The task was to find the pressure that brought the shortest interatomic distance of PbSe (rock salt) to 3.131 Å, within 0.005 Å. Each run was a PBE calculation done in the unnamed code. We could only run calculations at -1, 0, 1.8 and 4.2 GPa, so we limited the search to these settings.

We started at 0 GPa and got 3.109 Å.

We were too low at this stage. Since pressure usually brings the atoms closer together, we moved to -1 GPa, on the side that should correct this. That run gave 3.132 Å. This met the target of 3.131 Å within the tolerance, so we stopped.